At what biaxial strain in the (001) plane does TiN (rock salt) have a Fermi velocity of 7.62 ×10⁵ m/s, within 0.02 ×10⁵ m/s? LDA runs in GPAW 26.7.0 are used to find out. Runs are possible only at -4.5, -3, -1.5 and 0 %.

Starting at 0 % yields 7.46 ×10⁵ m/s. Run one took an extreme setting and fell short. Settings on one side are all that is left. Trying −3 % gives 7.79 ×10⁵ m/s.

From the last two runs, a linear estimate gives roughly −1.5 %. −1.5 % is the nearest setting on offer, and it yields 7.62 ×10⁵ m/s. This lies within the tolerance. Done in three runs.